We have 9 crystals of space group P6_222 and want the one whose elastic constant C44 is 42 GPa, give or take 3 GPa. Each candidate is calculated separately with PET-OMAD-S in UPET.

The formation energy of every candidate is available from previous calculations, listed below.

\begin{tabular}{lr}
\hline
candidate & formation energy (eV/atom) \\
\hline
SrPt2Si & -0.9811 \\
MoPb2 & 0.6781 \\
WPb2 & 1.0438 \\
TaSi2 & -0.5817 \\
WSi2 & -0.3866 \\
NbGe2 & -0.4517 \\
MoSi2 & -0.5763 \\
MoSn2 & 0.0998 \\
WSn2 & 0.4132 \\
\hline
\end{tabular}

A rule of thumb from earlier work on crystals of space group P6_222: where the formation energy is higher, the elastic constant C44 is mostly lower. This guides the choice here.

The first candidate is MoSn2, and its elastic constant C44 comes out at 62 GPa. Too high. A higher formation energy should help, so WSn2 is next, with a formation energy of 0.4132 eV/atom, and it gives 57 GPa. We are above the target, so I chose MoPb2, which has a higher formation energy (0.6781 eV/atom). The calculation gives 42 GPa. So this crystal is the one, found after three runs.